### Finding a crystal with the wanted defect formation energy among point defects in crystals that contain nitrogen

The question is which of 12 point defects in crystals that contain nitrogen has a defect formation energy of 3.542 eV, within 0.400 eV. I calculated candidates one at a time using PET-OMat-S in UPET.

The maximum shift of a host atom of each candidate is already known from earlier calculations, and I list it in the table below.

| candidate | crystal structure | defect | max. shift of a host atom (Å) |
|---|---|---|---|
| Y2Sc3N5 | C2/m | N-on-Sc antisite (site 2 of 2), cell of 30 atoms | 0.223 |
| Zr2CN | P4/mmm | N vacancy, cell of 31 atoms | 0.078 |
| Zr3HfN4 | R-3m | Zr-on-Hf antisite, cell of 32 atoms | 0.039 |
| Al3BN4 | P-42m | Al vacancy (site 2 of 2), +2.4% biaxial strain in the (001) plane, cell of 31 atoms | 0.199 |
| Zr2HfN3 | P2/m | Zr vacancy (site 2 of 3), cell of 23 atoms | 0.082 |
| Si2GeSn3N8 | Imm2 | Sn vacancy (6-fold site), cell of 27 atoms | 0.137 |
| HfMoCN | P3m1 | C-on-N antisite, cell of 36 atoms | 0.009 |
| Ti3WCN | Imm2 | C interstitial, cell of 31 atoms | 0.096 |
| V2SiS2N2 | P-6m2 | S vacancy, cell of 27 atoms | 0.420 |
| Al5InN6 | P2/m | N vacancy (site 3 of 4), cell of 23 atoms | 0.542 |
| Sc2InN3 | P-3m1 | Sc-on-In antisite, cell of 36 atoms | 0.066 |
| Nb5C2N3 | Cm | Nb vacancy (site 5 of 5), cell of 29 atoms | 0.193 |

Earlier results for point defects in crystals that contain nitrogen show that those with a larger maximum shift of a host atom mostly have a higher defect formation energy. I used this to guide the choice.

The first candidate is the N-on-Sc antisite in Y2Sc3N5, and its defect formation energy comes out as 8.326 eV. That is too high, so next is a crystal with a smaller maximum shift of a host atom: the C-on-N antisite in HfMoCN, with 0.009 Å. It gives 1.849 eV. Drawing a straight line through the last two results points to a maximum shift of a host atom near 0.065 Å. I ran the Sc-on-In antisite in Sc2InN3, with 0.066 Å, and got -4.349 eV. The result for the Sc-on-In antisite in Sc2InN3 moved away from the target, against the rule of thumb, so maximum shift of a host atom is not all that counts. I continued the search. Since the result is below the target, I picked the Al vacancy in Al3BN4, with a larger maximum shift of a host atom of 0.199 Å. Its result is 7.650 eV. A straight line through the last two results puts the target at a maximum shift of a host atom of about 0.153 Å. The nearest candidate left is the Sn vacancy in Si2GeSn3N8 (0.137 Å), and it gives 6.257 eV. Above the target, so I went to a smaller maximum shift of a host atom. The N vacancy in Zr2CN (0.078 Å) gives 3.534 eV. This crystal is the match, and the search is finished after six runs.